Searching crystals that contain carbon for a wanted formation energy

We look for a formation energy of 0.1119 eV/atom, within 0.0200 eV/atom, among 10 crystals that contain carbon. The formation energy is calculated with rVV10 in the unnamed plane-wave code, one candidate at a time. We already know the mean nearest-neighbour distance of each candidate from earlier calculations:

| candidate | structure | mean nearest-neighbour distance (Å) |
|---|---|---|
| H6C13S4 | P-1 | 1.2934 |
| PtSiSnC | P3m1 | 2.1889 |
| Hf2Si4C5 | R-3m | 2.0022 |
| H27SeC17 | P-1 | 1.1388 |
| HgH4C3NF2 | P-1 | 1.4395 |
| H2C4NO | P2_1/c | 1.2287 |
| As2H2C9S2Cl2 | P-1 | 1.4677 |
| NiH12C12N2Cl4 | P-1 | 1.2865 |
| Pt2Si3Sn2C3 | P3m1 | 2.1013 |
| C4S3Br4 | P-1 | 1.7405 |

Among crystals that contain carbon, a larger mean nearest-neighbour distance mostly goes with a higher formation energy, according to earlier results. That helps us pick the next candidate.

We start with HgH4C3NF2. The result is −0.5118 eV/atom.

Too low. The next candidate should have a larger mean nearest-neighbour distance. We choose PtSiSnC, whose mean nearest-neighbour distance is 2.1889 Å, and get 0.1709 eV/atom.

The linear estimate from the last two results is a mean nearest-neighbour distance of about 2.1241 Å. Pt2Si3Sn2C3, at 2.1013 Å, is the nearest one left. Its result is 0.1025 eV/atom.

So the search ends here, after three runs. This is the crystal we wanted.